The biaxial strain in the (001) plane that gives CoCu2SiS4 (I-42m) a chosen mean nearest-neighbour distance

Task: find the biaxial strain in the (001) plane at which the mean nearest-neighbour distance of CoCu2SiS4 (I-42m) reaches 2.202 Å, within 0.001 Å. Calculations with PBEsol in Quantum ESPRESSO answer this. At -0.8, 0, +0.8 and +1.6 % a run is possible, and at no other setting.

Starting at 0 % yields 2.194 Å.

Because stretching a crystal usually moves its atoms apart, a value that is too low calls for a move toward +1.6 %. There the result is 2.202 Å.

Close enough to 2.202 Å. The search stops after two runs.